This section asks which of 11 crystals that contain indium reaches a formation energy of −0.196 eV/atom, to within 0.030 eV/atom. Candidates are calculated one by one with WC in Quantum ESPRESSO 7.5. The volume per atom of each candidate is known from earlier calculations. The following table lists these values.

| candidate | structure | volume per atom (Å³) |
|---|---|---|
| AlInPt6 | P4/mmm | 15.329 |
| In3Ni2 | P-3m1 | 17.336 |
| KGaIn2 | F-43m | 25.537 |
| Li2InPd | F-43m | 15.787 |
| AlInSbP | P3m1 | 27.127 |
| GaInAsP | Pmm2 | 23.966 |
| NaIn2 | P6/mmm | 25.856 |
| AlGa2InAs2N2 | P3m1 | 17.661 |
| ScInO3 | R-3 | 12.122 |
| ScInN2 | P4/mmm | 11.978 |
| Li2InPt | F-43m | 15.644 |

For crystals that contain indium, earlier results link volume per atom and formation energy. Those with a larger volume per atom mostly have a higher formation energy. This relation guides the choice.

The first calculation is for ScInO3. It yields a formation energy of −2.618 eV/atom. Since the result is too low, AlInSbP is chosen next for its larger volume per atom of 27.127 Å³. It yields −0.192 eV/atom. This value is within the tolerance. The search thus ends after two runs with this crystal.